The target is a density of 2.4 g/cm³ for AlAs (zinc blende), with a tolerance of 0.1 g/cm³. The setting varied is the share of As replaced by P. Each run uses PBEsol in VASP 6.6.1. The set of possible settings was limited to 0, 25, 50, 75 and 100 %.

We begin at 25 %. The result is 3.4 g/cm³. This is too high. One run does not show which direction to go, so a second run is made at 50 %. It gives 3.1 g/cm³. The target has not yet been reached in this direction. We go on to 100 %. The result is 2.4 g/cm³. The run at 100 % gives 2.4 g/cm³, which is close enough to 2.4 g/cm³. This concludes the search.

Each run mentioned so far appears in the table below. Rows follow the order in which the runs were made.

\begin{tabular}{lr}
\hline
share replaced (\%) & density (g/cm³) \\
\hline
25 & 3.4 \\
50 & 3.1 \\
100 & 2.4 \\
\hline
\end{tabular}